# Screening crystals of space group P3m1 for a chosen band gap

Among 11 crystals of space group P3m1, we are looking for one with a band gap of 0.72 eV, within 0.10 eV. We compute the band gap for one crystal after another, using mBJ in VASP. We took the structures as relaxed with PBEsol and did not relax them again.

The table below gives the mean atomic mass of each candidate, which we know in advance.

| candidate | mean atomic mass (u) |
|---|---|
| Y3GaN4 | 49.06 |
| Cd4SiGeO8 | 48.45 |
| GaBAs2 | 57.59 |
| ZnCdSeS | 72.21 |
| ScGa2InO6 | 39.52 |
| MgZn2SeS2 | 49.69 |
| Cd2HgTe2Se | 126.60 |
| ZnHgSeS | 94.25 |
| Hg2TeSe | 151.94 |
| MgCdSe2 | 73.66 |
| ScAl2In3N6 | 43.95 |

For crystals of space group P3m1, earlier results suggest that a higher mean atomic mass mostly goes with a smaller band gap. That tells us which candidate to try. First up is ScGa2InO6, with a band gap of 4.08 eV. The result exceeds the target, so a higher mean atomic mass is needed. Cd2HgTe2Se has 126.60 u and gives 0.76 eV. This result is close enough to 0.72 eV, which makes it the crystal we were after.